The goal is to find, among 13 films with (100) faces that contain phosphorus, a crystal with an ionisation energy of 4.99 eV. A deviation of 0.04 eV is accepted. The ionisation energy of each candidate is computed separately with r2SCAN in VASP 6.6.1.

Earlier calculations provide one band gap per candidate. The table lists these values.

```
candidate	crystal structure	film	band gap (eV)
BiPO4(100)	Cmcm	10.5 Å	3.688
Ga5As3P2(100)	Imm2	5.9 Å	0.577
AlGa4As4P(100)	Imm2	6.0 Å	0.590
Ga2InAs2P(100)	Imm2	4.1 Å	1.988
Al5As3P2(100)	I-4m2	4.0 Å	2.409
Al2InP3(100)	Imm2	7.9 Å	1.815
BeCdSn2P4(100)	I-4	8.5 Å	1.072
Al2AsP(100)	Pmn2_1	9.8 Å	2.121
Al3As2P(100)	I-4m2	4.0 Å	2.386
BPS4(100)	I-4	7.9 Å	2.271
Ga3Sb2P(100)	Imm2	6.2 Å	0.350
Ga5As2P3(100)	C2	13.1 Å	1.268
Ba2Sr2P2O(100)	I4/mmm	9.6 Å	0.937
```

Earlier results indicate a rule for films with (100) faces that contain phosphorus. Those with a larger band gap mostly show a higher ionisation energy. The search relies on this rule. The search begins with Ba2Sr2P2O(100), which gives an ionisation energy of 2.26 eV. The value is below the target. The next candidate needs a larger band gap. BiPO4(100) has 3.688 eV and gives 7.64 eV. The target is estimated at a band gap of about 2.333 eV by a straight line through the last two points, and Al3As2P(100), with 2.386 eV, is the closest remaining choice. It gives 5.98 eV. From a linear estimate through the last two points, the target lies at a band gap of about 1.610 eV. Al2InP3(100), at 1.815 eV, comes closest and returns 5.87 eV. The target is lower than this result. A candidate with a smaller band gap is therefore chosen. BeCdSn2P4(100), at 1.072 eV, gives 4.97 eV. This crystal fulfils the target of 4.99 eV. The search is complete.